The aim is to find the biaxial strain in the (001) plane at which the volume per atom of ScAlN2 (P-4m2) reaches 12.02 Å³, within 0.01 Å³. This is determined by calculations with PBEsol in Quantum ESPRESSO 7.5. Calculations are available only at -2.4, -1.6, -0.8 and 0 %.

The first run, at 0 %, gave 12.27 Å³. Because stretching a crystal usually gives it more volume, a result that is too high indicates on which side the next setting lies. -0.8 % was therefore run, giving 12.19 Å³. Joining the last two results by a straight line puts the target at roughly -2.50 %. At -2.4 %, the nearest available setting, the result was 12.02 Å³. This lies within the tolerance, and the search was completed.

A complete list of the runs, in the order in which they were performed, is given in the table below.

```
strain (%)  volume per atom (Å³)
0                          12.27
-0.8                       12.19
-2.4                       12.02
```